Matching a target minimum optical phonon frequency within crystals with the half-Heusler structure

The search looks among 8 crystals with the half-Heusler structure for one with a minimum optical phonon frequency of 223.2 cm⁻¹, to within 2.0 cm⁻¹. Candidates are calculated one after the other with SevenNet-l3i5+D3(BJ) in SevenNet. The table below lists the volume per atom of every candidate, taken from earlier calculations.

```
candidate	volume per atom (Å³)
ScPdSb	20.767
NbRhGe	17.447
HfRhBi	21.494
ScPdP	18.267
NbRhPb	20.216
ScPdAs	19.095
HfRhP	17.049
NbRhSi	16.607
```

Among crystals with the half-Heusler structure, a larger volume per atom has mostly gone with a lower minimum optical phonon frequency in earlier results, and the search uses this as a guide.

For the first candidate, ScPdSb, the result is 172.2 cm⁻¹. Too low, so NbRhGe is tried next, with a smaller volume per atom of 17.447 Å³. Its result is 174.3 cm⁻¹. The value falls short of the target. Next is NbRhSi, which has a smaller volume per atom (16.607 Å³), and it gives 222.9 cm⁻¹. Since the value is within the tolerance, this crystal is the answer, and no further crystals need to be checked.